**Finding a target band gap for ZnSiO3 (R32) by varying the strain along [0001] under uniaxial stress**

Here we search for the strain along [0001] under uniaxial stress that gives ZnSiO3 (R32) a band gap of 4.69 eV, with a tolerance of 0.01 eV, by running HSE06@PBE calculations in GPAW. Before these calculations, the crystal structures had been relaxed with a different method, PBE. Runs are available at 0, +1.2, +2.4 and +3.6 % and at no other settings.

To begin, we try +2.4 %. The result is 4.78 eV. We are above the target, so we need a second point to see the trend. At 0 % we get 4.92 eV. A linear estimate from the last two runs points to about +3.9 %. The nearest setting available is +3.6 %, and there the result is 4.69 eV. This lies within the tolerance, so we are done.